# Target shear modulus among crystals of space group C2

The aim was to find which of 11 crystals of space group C2 had a shear modulus of 62.5 GPa, within 2.0 GPa. The shear modulus was calculated for one candidate at a time with MACE-MPA-0+D3(BJ) in MACE. The table below lists the volume per atom of each candidate, taken from earlier calculations.

\begin{tabular}{lr}
\hline
candidate & volume per atom (Å³) \\
\hline
Ge2SnS6 & 23.706 \\
LaAlSi2O7 & 11.603 \\
AlGaP2Se8 & 25.406 \\
Ge2CO6 & 11.433 \\
LaYTaNbO8 & 13.176 \\
AlGa5Sb4As2 & 26.566 \\
LuYSi2O7 & 12.837 \\
ZrHf2Ti2S10 & 20.631 \\
CdGe2SnO7 & 13.134 \\
InAgTeS & 28.524 \\
HfSi4GeO12 & 13.966 \\
\hline
\end{tabular}

The candidates were ordered using earlier results for crystals of space group C2: in those, a larger volume per atom mostly meant a lower shear modulus.

LaAlSi2O7 came first and gave a shear modulus of 71.5 GPa. The value was above the target. A larger volume per atom was needed, and HfSi4GeO12, at 13.966 Å³, gave 25.4 GPa. Since the value fell short of the target, CdGe2SnO7, with its smaller volume per atom of 13.134 Å³, was taken next, giving 42.2 GPa. The value was below the target. A smaller volume per atom was needed, and LuYSi2O7, at 12.837 Å³, gave 63.5 GPa. This crystal met the target within the tolerance, so the search ended here.